The goal is a longitudinal speed of sound of 6.01 km/s, within 0.10 km/s. There are 10 crystals of 5 elements to choose from, and each is calculated with PET-OMat-S in UPET only when needed.

Before starting, look at the mean nearest-neighbour distance of the candidates, which earlier calculations provide:

```
candidate      structure  mean nearest-neighbour distance (Å)
Mg4HfSi2SnN8          P1                               1.8789
Y4Mg2Ni2CuAg        Amm2                               2.7905
MnFe4Ni8PdPt2       Fmm2                               2.5151
Ba2Mg3ZrHfCo2         Pm                               2.8240
Y2ScAl2InN6         C2/m                               2.1789
Mn2CoCuGeSn        P-6m2                               2.4849
Cu4Se3C4SN4          R3m                               1.5085
NbCr2Al2MoC2        P3m1                               2.2013
Ti3Co2PtSi2Ge       Amm2                               2.4179
Ni3Pd2PtSiGe2         Pm                               2.3790
```

Among crystals of 5 elements, earlier results show that a larger mean nearest-neighbour distance mostly goes with a lower longitudinal speed of sound. We use this to choose the next candidate.

We start with Mn2CoCuGeSn. Its longitudinal speed of sound comes out as 4.28 km/s.

That is too low, so the next candidate should have a smaller mean nearest-neighbour distance: Mg4HfSi2SnN8, with 1.8789 Å. It gives 7.21 km/s.

Taking a straight line through the last two points, the target falls at a mean nearest-neighbour distance of about 2.1271 Å. Nearest among the rest is Y2ScAl2InN6 at 2.1789 Å, giving 7.00 km/s.

Since the result is too high, we pick a crystal with a larger mean nearest-neighbour distance, namely Ti3Co2PtSi2Ge (2.4179 Å), and get 6.03 km/s.

At 6.03 km/s, Ti3Co2PtSi2Ge meets the target, and the search ends after four runs.